# Choosing a crystal with a set electron affinity from a group of films with (110) faces

This search looked for a crystal among 12 films with (110) faces with an electron affinity of 1.5 eV, within 0.1 eV. The electron affinity was computed one candidate at a time, with r2SCAN+D3(BJ) in GPAW 26.7.0. Before these calculations, all structures had been relaxed with PBEsol. The following table gives the band gap of the candidates, which had been calculated earlier.

| candidate | crystal structure | film | band gap (eV) |
|---|---|---|---|
| GaP(110) | – | 10 Å, P at the surface | 1.222 |
| AlP(110) | zinc blende | 15.5 Å | 1.543 |
| GaAgTe2(110) | I-42d | 6.7 Å | 1.055 |
| Cd2TeSe(110) | – | 9 Å, Te at the surface | 1.630 |
| CsBr(110) | CsCl type | 9.0 Å | 4.674 |
| ZnSe(110) | zinc blende | 15.9 Å | 2.216 |
| SiC(110) | zinc blende | 13.9 Å, H-capped | 2.064 |
| Cd2SeS(110) | – | 9 Å, S at the surface | 1.811 |
| InAlN2(110) | I-42d | 10.0 Å | 1.387 |
| BP(110) | zinc blende | 6.4 Å | 0.883 |
| CdSe(110) | – | 9 Å, Se at the surface | 1.786 |
| InN(110) | zinc blende | 7.1 Å | 0.816 |

Earlier results showed a trend for films with (110) faces: those with a larger band gap mostly had a smaller electron affinity. This guided which candidate was tried. The first calculation was for CdSe(110), and the result was 4.2 eV. The value was too high. The next candidate therefore had a larger band gap: ZnSe(110), with 2.216 eV, which gave 3.7 eV. To bring the value down, a candidate with a larger band gap was needed. The choice was CsBr(110), at 4.674 eV, and its result was 0.8 eV. The search was stopped because no untried candidate had a band gap between 2.216 eV and 4.674 eV, which was the range where the results and the search rule placed the wanted crystal. The nearest value found was 0.8 eV, for CsBr(110).